**Identifying, among crystals of space group Pmm2, a crystal of given shear modulus**

The task is to find which of 10 crystals of space group Pmm2 has a shear modulus of 143 GPa, within 3 GPa. The shear modulus is calculated for one candidate at a time with SevenNet-l3i5 in SevenNet. The table below lists the volume per atom of each candidate, taken from earlier calculations.

```
candidate    volume per atom (Å³)
BaSrZrTiO6                 14.081
TaWCN                      10.697
Ge7Pb                      25.903
BaCaHf2O6                  14.424
GaCu6Pb                    14.347
TiMoN2                     10.210
ScInN2                     12.347
TaWMo2P4                   14.940
YSc3AlInAs6                21.803
Zn3HgTe3S                  28.755
```

Earlier results show that for crystals of space group Pmm2 the shear modulus is mostly lower when the volume per atom is larger. The choice of candidates follows this trend.

GaCu6Pb is calculated first. Its shear modulus is 23 GPa.

Since the value falls short of the target, the search moves to a smaller volume per atom and takes TaWCN (10.697 Å³). Its result is 143 GPa.

The result agrees with the target of 143 GPa within the tolerance, and this crystal is therefore the one that was sought.